Locating the share of Sb replaced by As at which InSb (zinc blende) reaches a set mean nearest-neighbour distance

Target: a mean nearest-neighbour distance of 2.84 Å for InSb (zinc blende), give or take 0.01 Å. The setting to find is the share of Sb replaced by As. Calculations are done with r2SCAN in the unnamed plane-wave code. The available settings are 0, 25, 50, 75 and 100 %. There are no runs at any other setting.

First run, at 25 %: 2.74 Å.

50 % next, since the result is too low and a single run shows no direction. It gives 2.71 Å.

That took us further off. On the other side, at 0 %, the result is 2.84 Å.

That meets the target of 2.84 Å within the tolerance, which ends the search.

The table below repeats each run from the text above, in chronological order.

```
share replaced (%)  mean nearest-neighbour distance (Å)
25                                                 2.74
50                                                 2.71
0                                                  2.84
```